# Candidate search for a specified work function among films with (110) faces that contain niobium

Among 8 films with (110) faces that contain niobium, a crystal with a work function of 4.642 eV, within 0.050 eV, was sought. Candidates were calculated one after another using PBEsol in GPAW.

Earlier calculations had already given mean nearest-neighbour distance for every candidate. These values are listed below.

| candidate | crystal structure | film | mean nearest-neighbour distance (Å) |
|---|---|---|---|
| TaNb(110) | CsCl type | 11.6 Å | 2.7757 |
| Nb(110) | bcc | 13.9 Å | 2.7751 |
| TiNbSi2Ge2(110) | F222 | 4.2 Å | 2.5501 |
| TaNb2CN2(110) | I4mm | 6.6 Å | 2.1178 |
| NbMo(110) | CsCl type | 6.8 Å | 2.7213 |
| ScNbGa2(110) | P4/mmm | 6.1 Å | 2.8200 |
| TaNbC2(110) | P4/mmm | 4.4 Å | 2.1304 |
| Ta2NbC3(110) | – | 9 Å, Nb at the surface | 2.1545 |

For films with (110) faces that contain niobium, earlier results indicated that work function mostly rose with mean nearest-neighbour distance, with a larger mean nearest-neighbour distance giving a larger work function. Candidates were chosen accordingly.

For the first candidate, TaNb2CN2(110), the calculated work function was 3.369 eV. Since the last result fell short of the target, TaNb(110) was tried next, as its mean nearest-neighbour distance of 2.7757 Å was larger. It gave 4.718 eV. A straight line through the last two results gave about 2.7386 Å for the mean nearest-neighbour distance at the target. The candidate left closest to this was NbMo(110), at 2.7213 Å, and it gave 4.641 eV. This crystal met the tolerance, and the search ended with it. In total, three runs were made.